**The minimum direct gap across crystals of space group Pmm2 and how to hit a target**

Using ABINIT 10.8.3 with PBE, we calculate the minimum direct gap of 11 crystals of space group Pmm2 one at a time until one comes within 0.10 eV of 3.35 eV. The table below summarizes what earlier calculations give for the formation energy of each candidate.

<table>
<tr><th>candidate</th><th>formation energy (eV/atom)</th></tr>
<tr><td>Sc5In3N8</td><td>−1.050</td></tr>
<tr><td>TiSnPb2O6</td><td>−1.805</td></tr>
<tr><td>Sr2Li2AsP</td><td>−0.939</td></tr>
<tr><td>Sr2ZrTiO6</td><td>−3.174</td></tr>
<tr><td>SrZr2PbO6</td><td>−2.831</td></tr>
<tr><td>Ba2Li2AsP</td><td>−0.943</td></tr>
<tr><td>YSc6InN8</td><td>−1.582</td></tr>
<tr><td>BNO2</td><td>−0.638</td></tr>
<tr><td>Al2Ga4Sb3P3</td><td>−0.256</td></tr>
<tr><td>Y2AlGaN4</td><td>−1.039</td></tr>
<tr><td>YAl2InN4</td><td>−0.853</td></tr>
</table>

Earlier work on crystals of space group Pmm2 suggests a helpful rule for them: where the formation energy is higher, the minimum direct gap is mostly smaller. This guides the choice.

1. The first candidate is Al2Ga4Sb3P3, with a minimum direct gap of 0.25 eV.
2. The value falls short, so we move to SrZr2PbO6, with a lower formation energy of −2.831 eV/atom, and obtain 3.35 eV.

This crystal fits the target of 3.35 eV, which ends the search.